I looked among 11 crystals that contain silicon for a mean nearest-neighbour distance of 2.549 Å, within 0.030 Å. The mean nearest-neighbour distance was calculated for one candidate after another, with r2SCAN in VASP 6.6.1.

The table below gives the known mean atomic mass of every candidate.

| candidate | mean atomic mass (u) |
|---|---|
| Ti2CrSiC4 (P3m1) | 28.0 |
| SiSn5C6 (P31m) | 57.8 |
| HfTi3Si2Ge2 (Pm) | 65.4 |
| SiGe6O8 (F-43m) | 39.5 |
| HfMo2Si6 (C222) | 59.9 |
| HfCoNiSi2 (P4/nmm) | 70.5 |
| Cs2SiF6 (Fm-3m) | 45.3 |
| Si7GeC8 (Cm) | 22.8 |
| La2Ag2Si3O10 (I4/mmm) | 43.4 |
| CoNi3SiGe (P3m1) | 56.0 |
| Co4Si3Ge (P2_1) | 49.1 |

For crystals that contain silicon, earlier results indicate that a higher mean atomic mass mostly goes with a larger mean nearest-neighbour distance, and I chose the candidates with this in mind.

For the first candidate, Si7GeC8, the mean nearest-neighbour distance is 1.887 Å. Since the result is too low, the next candidate has a higher mean atomic mass. I chose HfMo2Si6 (59.9 u), which gives 2.550 Å. So this is the crystal that the search was meant to find, reached after two runs.